## On the bulk modulus of crystals that contain silver and the search for a target value

A crystal with a bulk modulus of 96.2 GPa within 4.0 GPa is sought among 13 crystals that contain silver. The calculations, performed one candidate at a time, employ AM05 in SIESTA. Previously calculated values of the volume per atom are available for all candidates and are reported in the table that follows.

| candidate | volume per atom (Å³) |
|---|---|
| NaGa2AgTe4 (I-4) | 32.71 |
| Rb3K3Ag2O2 (P-4m2) | 32.44 |
| LiAg (CsCl type) | 15.19 |
| Mg2GaAgTe4 (I-42m) | 32.19 |
| Ag5Sn (R32) | 17.60 |
| AgBr (zinc blende) | 30.26 |
| Ag3Pt (Cu3Au type) | 16.21 |
| LiAg7 (Fm-3m) | 16.55 |
| Ag3Au (Cu3Au type) | 16.94 |
| ScAg (CsCl type) | 19.36 |
| CuAg3Br4 (P-43m) | 28.12 |
| TaAg2SbO6 (R-3) | 12.09 |
| Cu3AgBr4 (P-43m) | 24.37 |

As earlier results for crystals that contain silver show, candidates whose volume per atom is larger usually have a bulk modulus that is lower. The search is steered by this trend.

The initial candidate, NaGa2AgTe4, returns a bulk modulus of 33.1 GPa. The result being too low, the search proceeds to Cu3AgBr4, whose volume per atom of 24.37 Å³ is smaller. It returns 42.4 GPa. This result is too low, so a crystal with a smaller volume per atom is chosen next: Ag3Pt, with a volume per atom of 16.21 Å³. It gives 139.9 GPa. Drawing a straight line through the last two points, the target corresponds to a volume per atom near 19.87 Å³. Of those left, ScAg is closest at 19.36 Å³, and its result is 93.6 GPa. Accordingly, this is the crystal in question, and the search ends here.